For CrSBr (single layer), which strain along the line at right angles to a shortest lattice vector under uniaxial stress brings the electron affinity to 5.541 eV, within 0.010 eV? Each trial is an r2SCAN calculation in GPAW. The available settings are -2.4, -1.2, 0 and +1.2 %. There are no runs at any other setting.

The first run is at 0 % and gives 5.466 eV.

That is too low, and one run does not tell us which way to go. So a second run at −1.2 %: it gives 5.390 eV.

A linear estimate from the last two runs gives about +1.2 %. The closest available setting is +1.2 %, and it gives 5.541 eV.

That meets the target of 5.541 eV within the tolerance, which ends the search.

The table below repeats each run from the text above, in chronological order.

```
strain (%)  electron affinity (eV)
0                            5.466
−1.2                         5.390
1.2                          5.541
```